The question was at which strain along [0001] under uniaxial stress the minimum direct gap of Ge3N4 (P6_3/m) would reach 4.25 eV, within 0.01 eV, and we answered it with PBEsol0 calculations in VASP. We did not relax the structures in these runs. That had been done beforehand with PBEsol. Only the settings -1.5, 0, +1.5 and +3 % are admissible for the calculations.

We started at 0 % and got 4.22 eV. The value was below the target, but a single point did not show the direction, so we tried +3 % next and got 4.08 eV. That step went the wrong way, so we crossed to the other side and ran at -1.5 %. It gave 4.25 eV. This result was close enough to the target of 4.25 eV, and the search ended after three runs.